What biaxial strain in the (0001) plane puts the mean nearest-neighbour distance of MoP (WC type) at 2.4408 Å? Within 0.0008 Å is good enough. We try settings one by one with PBE+D2 in Quantum ESPRESSO. The choices are -1.5, -1, -0.5 and 0 %. Those are the only settings we can run.

Let's begin at -0.5 %. We get 2.4468 Å. So far the value is too high. We know that stretching a crystal usually moves its atoms apart. So the next setting is -1.5 %. It gives 2.4390 Å. The target is caught between -1.5 % and -0.5 %. We go to -1 %, between the two, and get 2.4429 Å. -1.5 % and -1 % are neighbours. The target of 2.4408 Å lies between their results. Neither result is within the tolerance, though. The closest is -1.5 %, with 2.4390 Å. A straight line between the two reaches 2.4408 Å at about -1.27 %.